Task: find which of 8 films with (101) faces that contain silicon has a surface energy of 1.47 J/m², within 0.05 J/m². Surface energy is calculated one candidate at a time with PET-OMAD-S in UPET. For each candidate, the mean nearest-neighbour distance is available from earlier calculations. The values are as follows.

```
candidate	crystal structure	film	mean nearest-neighbour distance (Å)
TiV4Si3(101)	I4/mcm	4.2 Å	2.43
Hf2Si(101)	I4/mcm	4.0 Å	2.65
Ta2Si(101)	I4/mcm	3.9 Å	2.56
Nb4CoSi(101)	P4/mcc	3.9 Å	2.48
WSi2(101)	I4/mmm	14.8 Å	2.56
CoNiSi4(101)	P4/mmm	6.2 Å	2.28
NiRuSi4(101)	P4/mmm	6.4 Å	2.31
CoIrSi4(101)	P4/mmm	12.8 Å	2.29
```

Earlier results for films with (101) faces that contain silicon mostly pair a larger mean nearest-neighbour distance with a higher surface energy. The next candidate is chosen on that basis.

TiV4Si3(101) is calculated first and gives 2.27 J/m².

The result is above target. Next is CoNiSi4(101), with a smaller mean nearest-neighbour distance of 2.28 Å, giving 1.50 J/m².

That meets the target within the tolerance. This crystal is the one sought, and the search ends here.